Among 12 crystals that contain vanadium, we want one whose formation energy is -0.57 eV/atom, within 0.10 eV/atom. The formation energy is calculated for each candidate in turn, with LDA in VASP 6.6.1. The table gives the mean atomic mass of each candidate, which is known in advance.

```json
[
  {"candidate": "TiVO3", "structure": "R3c", "mean atomic mass (u)": 29.4},
  {"candidate": "TaVGe", "structure": "P3m1", "mean atomic mass (u)": 101.5},
  {"candidate": "VWO5", "structure": "I4mm", "mean atomic mass (u)": 45.0},
  {"candidate": "HfTi2VO8", "structure": "Cmmm", "mean atomic mass (u)": 37.8},
  {"candidate": "TiNbVMoO8", "structure": "Cm", "mean atomic mass (u)": 34.6},
  {"candidate": "TaVC", "structure": "P3m1", "mean atomic mass (u)": 81.3},
  {"candidate": "Ta2V2SiC3", "structure": "R3m", "mean atomic mass (u)": 66.0},
  {"candidate": "VInO4", "structure": "Cmcm", "mean atomic mass (u)": 38.3},
  {"candidate": "ZrHfV2W2", "structure": "Pmma", "mean atomic mass (u)": 123.2},
  {"candidate": "ZrVSi2", "structure": "Pmn2_1", "mean atomic mass (u)": 49.6},
  {"candidate": "HfNbV2O8", "structure": "P2/m", "mean atomic mass (u)": 41.8},
  {"candidate": "Ti2V2SiGe", "structure": "P4mm", "mean atomic mass (u)": 49.7}
]
```

The choice is guided by earlier results for crystals that contain vanadium, where a higher mean atomic mass usually came with a higher formation energy. First up is VWO5, with a formation energy of -2.39 eV/atom. The result is below target, so a higher mean atomic mass is called for. TaVC has 81.3 u and comes out at -0.52 eV/atom. So this is the one, and the search ends here.